The aim here is to find the strain along [001] under uniaxial stress that gives ScAl2InN4 (P2/m) a volume per atom of 10.08 Å³ within 0.01 Å³. All calculations were done with SevenNet-l3i5+D3(BJ) in SevenNet 0.13.0. Only 0, +0.8, +1.6 and +2.4 % can be used as settings.

Starting at 0 %, I obtain 10.04 Å³. The value so far is too low. Since stretching a crystal usually gives it more volume, I moved to +1.6 %, which gave 10.12 Å³. A straight line through the last two runs reaches the target at about +0.80 %. The nearest available setting is +0.8 %, which gives 10.08 Å³. That is close enough to the target of 10.08 Å³, and no further runs were needed.